Which of the 8 crystals of space group Pm has a net spin moment per atom of 0.281 μB, give or take 0.020 μB? I checked one candidate at a time with LDA calculations in VASP 6.6.1. The crystal structures were relaxed with PBEsol before these calculations.

The table below collects the density of states near the Fermi level of the candidates from earlier calculations.

| candidate | DOS within 0.2 eV of the Fermi level (states/eV per atom) |
|---|---|
| Mn3WAs2P2 | 0.705 |
| MnNiB2P2 | 0.520 |
| MnCrB7C | 0.321 |
| V3Mn3Sn2 | 1.000 |
| ZrIrMo2Si4 | 0.752 |
| Ni5Pd3 | 2.017 |
| Co2Cu3Ag | 0.895 |
| MnFe4Co3 | 1.248 |

To choose, I relied on what earlier results show for crystals of space group Pm: where the density of states near the Fermi level is higher, the net spin moment per atom is mostly larger too.

The first candidate was MnFe4Co3, and its net spin moment per atom came out as 2.058 μB. That is too high, so the next candidate needed a lower density of states near the Fermi level: MnCrB7C, with 0.321 states/eV per atom. It gave 0.038 μB. Going by a straight line through the last two results, a density of states near the Fermi level of about 0.433 states/eV per atom should hit the target. That made MnNiB2P2, with 0.520 states/eV per atom, the next choice, and it gave 0.273 μB. This one fits, and the search ended after three runs.